### Picking a crystal with a set formation energy from crystals of 5 elements

The question is which of 11 crystals of 5 elements has a formation energy of -0.835 eV/atom, within 0.080 eV/atom. The formation energy is calculated with PBEsol in VASP 6.6.1, one candidate at a time.

For each candidate, the volume per atom is available from earlier calculations:

```
candidate            volume per atom (Å³)
Mg2TiMnPt2O8 (C2/m)                12.027
Mg2WMoH4O10 (P1)                   11.757
TiZnCu2Se2S2 (Fmm2)                19.836
Zr2Sn2Te3SeS4 (Cm)                 27.386
Mg2Pb4TeSe4S (Amm2)                26.698
Al2In2SbAsP2 (Pm)                  25.607
BaNaCeSbO6 (F-43m)                 14.766
MgTiAlInN4 (P3m1)                  12.011
KCaZrTaO6 (F-43m)                  13.281
CdPb3Te2SeS (P1)                   28.515
Y2ScAlGaN5 (Cm)                    11.724
```

The choice is guided by a trend seen in earlier results for crystals of 5 elements: a larger volume per atom mostly goes with a higher formation energy. For Y2ScAlGaN5, the first candidate, the calculation gives -1.333 eV/atom. The value falls short, so the choice falls on BaNaCeSbO6, which has a larger volume per atom of 14.766 Å³. It gives -2.501 eV/atom. That moved away from the target for BaNaCeSbO6, so the rule based on volume per atom clearly has limits. To bring the value up, Zr2Sn2Te3SeS4 is next, as its volume per atom is larger (27.386 Å³). The result is -0.764 eV/atom. It falls within the tolerance, so the crystal has been found.